**A wanted lattice parameter c for NaZnCO3F (P-6m2) by adjusting the pressure**

The question is which pressure gives NaZnCO3F (P-6m2) a lattice parameter c of 3.7781 Å, with a tolerance of 0.0040 Å. r2SCAN calculations in VASP 6.6.1 settle it. The choice is limited to 0, 2, 4 and 6 GPa, since calculations are possible at these settings and at no others.

The search begins at 0 GPa, with a result of 3.8039 Å.

It is known that pressure usually shortens the lattice parameters. Because the current value is too high, the next run used 4 GPa and obtained 3.7547 Å.

A linear estimate puts the target at roughly 2.1 GPa, so the next run is at 2 GPa, the closest setting. It gives 3.7779 Å.

This is within the tolerance. The search is complete after three runs.